### Which biaxial strain in the (110) plane gives AlN (rock salt) the maximum zone-centre phonon frequency without LO shift we want?

At which biaxial strain in the (110) plane does the maximum zone-centre phonon frequency without LO shift of AlN (rock salt) reach 612 cm⁻¹, within 10 cm⁻¹? I answer this with MEAM calculations in LAMMPS. Keep in mind that the calculations cover just -4.5, -3, -1.5 and 0 %. Values in between were not computed.

Starting at 0 %, I obtain 448 cm⁻¹. Because the first setting was already the last one available in its direction, a value that is too low leaves me with one side to search. I pick -1.5 % and obtain 532 cm⁻¹.

Drawing a straight line through the last two results, I expect the target near -2.9 %. I run the closest available setting, -3 %, and get 617 cm⁻¹. This meets the target of 612 cm⁻¹ within the tolerance, and the search stops.